Working out the biaxial strain in the (0001) plane needed for a given density in TaWMoN3 (R3)

We used VASP 6.6.1 with PBE to work out which biaxial strain in the (0001) plane gave TaWMoN3 (R3) a density of 12.97 g/cm³, allowing 0.03 g/cm³ either way. Only the settings -1.5, -0.75, 0, +0.75 and +1.5 % are admissible for the calculations.

We started at 0 % and got 13.24 g/cm³. At this point the value was too high. We knew that stretching a crystal usually lowers its density, so we moved to +1.5 %, which gave 12.96 g/cm³. So we had hit the target within the tolerance and stopped. By interpolation between the runs, the setting for exactly 12.97 g/cm³ was about +1.446 %.